# Matching a target effective hole mass within crystals of space group P-4m2

Among 10 crystals of space group P-4m2, we look for one with an effective hole mass of 1.05 mₑ within 0.05 mₑ, calculating candidates one at a time with r2SCAN in the unnamed code. The table lists the band gap of each candidate from previous calculations.

| candidate | band gap (eV) |
|---|---|
| ScTaO4 | 3.07 |
| TaAlO4 | 3.51 |
| YTaO4 | 2.86 |
| Hf4SiGeSn2O16 | 3.91 |
| LaTaO4 | 2.44 |
| Cs2Pb2Br3Cl3 | 2.22 |
| B2PN | 0.68 |
| ZrTiCo2Sb2 | 1.12 |
| GaInAsP | 0.86 |
| Al6BiSb5 | 1.36 |

Previous results for crystals of space group P-4m2 link a larger band gap mostly to a larger effective hole mass, and the choice is based on this.

First, Hf4SiGeSn2O16 is calculated, giving 1.51 mₑ.

The value exceeds the target, so TaAlO4, with a smaller band gap of 3.51 eV, comes next and gives 1.03 mₑ.

This crystal matches the target of 1.05 mₑ within tolerance and is the one sought, found after two runs.